Matching a target band gap among crystals that contain zirconium

Among 11 crystals that contain zirconium, which one reaches a band gap of 4.06 eV, within 0.20 eV? Calculations with r2SCAN in VASP 6.6.1 go through them one at a time.

Earlier calculations already give the formation energy of each candidate:

| candidate | formation energy (eV/atom) |
|---|---|
| Sr2ZrPbO6 (I4/m) | -2.788 |
| ZrC (WC type) | -0.316 |
| ZrHfTi2MoN5 (Cm) | -1.646 |
| Ba2ZrTiO6 (Pmm2) | -3.545 |
| ZrHfTi2Si4Ge4 (C222) | -0.436 |
| Zr4Se7S (C2) | -1.272 |
| ZrHfO4 (Cmmm) | -3.815 |
| Zr2Hf2C3N (R-3m) | -1.384 |
| Zr2Ta4WC7 (Cm) | -0.725 |
| CaZrO3 (I4/mcm) | -3.576 |
| CaZrO3 (cubic perovskite) | -3.453 |

For crystals that contain zirconium, earlier data suggest the formation energy and the band gap mostly move in opposite directions: a higher formation energy usually means a smaller band gap. This steers the search. First up is Ba2ZrTiO6, which gives 2.80 eV. Too low, so the next pick has a lower formation energy. That is ZrHfO4, at -3.815 eV/atom, and it comes out at 4.14 eV. That is a match, which ends the search after two runs.